Which strain along [001] under uniaxial stress brings the mean nearest-neighbour distance of Nb2V2CN3 (Cm) to 2.0421 Å, within 0.0005 Å, can be answered with PET-OMAD-S calculations in UPET 0.3.1, and that is what was done here. The choice is restricted to -3, -2, -1 and 0 %, since those are the only settings at which runs can be made.

The first run, at 0 %, gives 2.0531 Å. The value so far is too high, and since stretching a crystal usually moves its atoms apart, the next setting to try is -2 %, which gives 2.0460 Å.

A straight line through the last two runs reaches the target at about -3.1 %. The nearest available setting is -3 %, which gives 2.0423 Å. That meets the target within the tolerance, so we can stop here.